**Search over biaxial strain in the (0001) plane for a target band gap of GaN (wurtzite)**

Runs with G0W0@PBEsol in VASP were carried out on GaN (wurtzite) to find the biaxial strain in the (0001) plane that gives a band gap of 3.151 eV, within 0.030 eV. Prior to these calculations, all structures were relaxed with PBEsol. Calculations can be carried out only at the following settings: 0, +1, +2 and +3 %.

A first run was made at +3 %, giving 2.640 eV. The first run used an extreme setting and gave too low a value. The search can therefore proceed in one direction only, and +1 % is selected next. The result is 2.984 eV. The linear estimate based on the last two runs is about 0.0 %. Since 0 % is the nearest available setting, it was chosen, giving 3.141 eV. The tolerance is met, so the search is ended here.

A summary of all runs is given below, arranged in the order of their execution.

```
strain (%),band gap (eV)
3,2.640
1,2.984
0,3.141
```